At which biaxial strain in the (11-20) plane does the minimum optical phonon frequency of SiGe3 (R3m) reach 68.2 cm⁻¹, within 0.6 cm⁻¹? You answer this with PBEsol calculations in GPAW. You can run the calculation only at -2.4, -1.2, 0, +1.2 and +2.4 %.

The search begins at -2.4 %, which gives 56.0 cm⁻¹. The first value is too low, and the setting behind it already lies at the edge of the range. The remaining candidates all lie on one side, and -1.2 % comes next. It yields 60.9 cm⁻¹. That step helps but falls short, so you go on to +1.2 %, which yields 66.7 cm⁻¹. The value moved toward the target but did not reach it. You continue to +2.4 % and get 68.4 cm⁻¹. With this result the search is complete.